This search targets a minimum direct gap of 2.74 eV (within 0.01 eV) for CsLuTi2O6 (Amm2) by varying the pressure. All runs use PBEsol in VASP. I could only run calculations at 0, 1.5, 3, 4.5 and 6 GPa, so the answer is restricted to these settings.

The initial run at 0 GPa gives a value of 2.96 eV.

I began at an extreme of the setting range and obtained a value above the target. That left settings on one side only, and I continued with 3 GPa, which yielded 2.88 eV.

The last step helped but did not go far enough. A run further on, at 6 GPa, yields 2.74 eV.

This matches the target of 2.74 eV within the tolerance, so I stopped the search after three runs.